Matching a wanted band gap within crystals that contain indium

WC calculations in FLEUR, one candidate at a time, seek a band gap of 1.429 eV (within 0.050 eV) among 10 crystals that contain indium. Before these calculations, each structure was relaxed with r2SCAN.

The mean atomic mass of each candidate is already known:

| candidate | mean atomic mass (u) |
|---|---|
| V2InC (P6_3/mmc) | 57.18 |
| AlIn3N4 (R-3m) | 53.43 |
| In2Ni6BiSb (Pmm2) | 91.25 |
| YSc4InN6 (C2/m) | 38.97 |
| InAs (zinc blende) | 94.87 |
| Al3InN4 (P3m1) | 31.47 |
| Sc3AlIn2N6 (C2/m) | 39.63 |
| Al3InSb4 (P-43m) | 85.35 |
| YInN2 (P4/mmm) | 57.94 |
| In2AsP (I-42d) | 83.88 |

Among crystals that contain indium, those with a higher mean atomic mass have mostly had a smaller band gap in earlier results, and the choice of candidates follows this.

Starting with In2AsP gives 0.000 eV. Since the value is too low, the search moves to a lower mean atomic mass: Al3InN4 (31.47 u), giving 1.403 eV. The value falls inside the tolerance, so the search stops with this crystal.